This search looked for a crystal among 13 crystals that contain niobium whose density was 5.75 g/cm³ to within 0.30 g/cm³. Each candidate was calculated separately with r2SCAN in VASP. The table below gives the known mean atomic mass of each candidate.

| candidate | mean atomic mass (u) |
|---|---|
| TaNbN (Cm) | 95.95 |
| Nb3Ni3Si2GeSn (Pm) | 70.23 |
| TiNbSi4 (Pmma) | 42.19 |
| TaNb2Al9 (Immm) | 50.80 |
| Zr2NbN3 (P-3m1) | 52.90 |
| TaNbAl6 (Cmmm) | 54.47 |
| NbV8MoSi6 (I-42m) | 47.81 |
| Nb2GaC (P6_3/mmc) | 66.89 |
| Hf3NbO8 (Pm-3m) | 63.03 |
| Ta2NbWO8 (Pmmm) | 63.89 |
| Ta5NbPtIr (Pmm2) | 173.12 |
| Nb8Ni2SiSn (P422) | 83.95 |
| SrCaNb2O6 (Fm-3m) | 40.95 |

The choice was guided by earlier results for crystals that contain niobium: in most of them, a higher mean atomic mass came with a higher density.

The first calculation, for SrCaNb2O6, gave 5.24 g/cm³. Since the last result fell short of the target, TiNbSi4 was tried next, as its mean atomic mass of 42.19 u was higher. It gave 4.82 g/cm³. The result for TiNbSi4 did not follow the rule of thumb and moved away from the target. Mean atomic mass was evidently not all that mattered, and further candidates were calculated. To bring the value up toward the target, Zr2NbN3 was taken next for its higher mean atomic mass of 52.90 u. The result was 7.57 g/cm³. A straight line through the last two results gave about 45.81 u for the mean atomic mass at the target. The candidate left closest to this was NbV8MoSi6, at 47.81 u, and it gave 5.91 g/cm³. The candidate NbV8MoSi6 gave 5.91 g/cm³, which met the target, and the search stopped after four runs.